## Dependence of the lattice parameter a of Ti2MoN3 (P-3m1) on pressure

This entry determines the pressure at which the lattice parameter a of Ti2MoN3 (P-3m1) reaches 2.9629 Å, within 0.0008 Å, using WC calculations in SIESTA. Runs exist for 0, 1.5, 3 and 4.5 GPa only.

At 0 GPa, the starting point, the result is 2.9680 Å. So far the result is too high, and pressure usually shortens the lattice parameters. The search therefore moves to 1.5 GPa, which gives 2.9630 Å. That result meets the target of 2.9629 Å within the tolerance, so no further runs are needed.